## Finding the biaxial strain in the (10-10) plane that gives AlIn2Cu3O6 (P-3m1) a target density

Which biaxial strain in the (10-10) plane gives AlIn2Cu3O6 (P-3m1) a density of 5.817 g/cm³, to within 0.005 g/cm³? Runs with SevenNet-l3i5 in SevenNet settle the question. For this task, you pick your runs from -1, -0.5, 0, +0.5 and +1 % and from nothing else.

The first run, at -1 %, gives 5.913 g/cm³. The current value is too high. From physics we know that stretching a crystal usually lowers its density, so 0 % is the sensible next choice. It yields 5.866 g/cm³. A straight line through the two latest points meets the target at roughly +1.04 %. At +1 %, the nearest setting, the result is 5.816 g/cm³. That meets the target within the tolerance. The search ends here, after three runs.